## Controlling the strain normal to the plane of NaGdSeS (R3m) through the biaxial strain in the (0001) plane

The aim was to find the biaxial strain in the (0001) plane at which the strain normal to the plane of NaGdSeS (R3m) reached -1.32 % within 0.20 %. This was determined from PBEsol calculations in VASP 6.6.1. The grid of settings comprised -3, -1.5, +1.5 and +3 % only.

A first calculation was made at -1.5 % and gave 1.22 %. Because a crystal that is stretched in a plane usually gets thinner across it, and the result up to that point was too high, +3 % was chosen next. It gave -2.48 %. The straight line through the previous two runs crossed the target at about +1.6 %. At +1.5 %, the setting nearest to this, the value was -1.21 %. This was within the tolerance, and the search ended.